The target is a mean nearest-neighbour distance of 2.451 Å for MoSeS (R3m), with a tolerance of 0.001 Å. The setting varied is biaxial strain in the (0001) plane. Each run is an r2SCAN+D3(BJ) calculation in VASP 6.6.1. The choice of setting is limited to -1.5, -0.75, 0, +0.75 and +1.5 %.

The first run, at 0 %, gives 2.445 Å. A value that is too low calls for a change of setting. It is known that stretching a crystal usually moves its atoms apart. This points to +0.75 %. With +0.75 %, the value is 2.451 Å. The search ends here, after two runs. The result is within the tolerance.